This protocol describes a search for the biaxial strain in the (001) plane at which the volume per atom of Fe3RhN (Pm-3m) equals 11.53 Å³ within 0.01 Å³. All runs use PBE in Quantum ESPRESSO. The runs can only be carried out at the following settings: -1, -0.5, 0, +0.5 and +1 %.

Run 1 is made at 0 %. Result: 11.39 Å³. Known from physics: stretching a crystal usually gives it more volume. With the current value too low, the search moves to +1 % and obtains 11.53 Å³. That is close enough to the target, and no further run is needed.